## Searching over the strain along [0001] under uniaxial stress for a wanted mean nearest-neighbour distance in YCo3 (R-3m)

The target for YCo3 (R-3m) is a mean nearest-neighbour distance of 2.5154 Å, within 0.0009 Å. The setting to find is the strain along [0001] under uniaxial stress, and PBEsol calculations in VASP are used for it. Keep in mind that runs are restricted to 0, +0.8, +1.6 and +2.4 %.

The search begins at 0 %, with a result of 2.5043 Å. So far the result is too low. We know that stretching a crystal usually moves its atoms apart. That points to +0.8 %, which gives 2.5090 Å. Going by a straight line through the last two results, the target should be near +1.89 %. At +1.6 %, the nearest setting, we get 2.5137 Å. Closer, but not there yet. We continue to +2.4 % and get 2.5184 Å. No available setting hits 2.5154 Å. It lies between the results of the neighbouring settings +1.6 % and +2.4 %, and both miss the tolerance. Closest is +1.6 % at 2.5137 Å. By linear interpolation, the target would be reached at about +1.89 %.

Here are the runs from this text, listed in order.

```
strain (%)	mean nearest-neighbour distance (Å)
0	2.5043
0.8	2.5090
1.6	2.5137
2.4	2.5184
```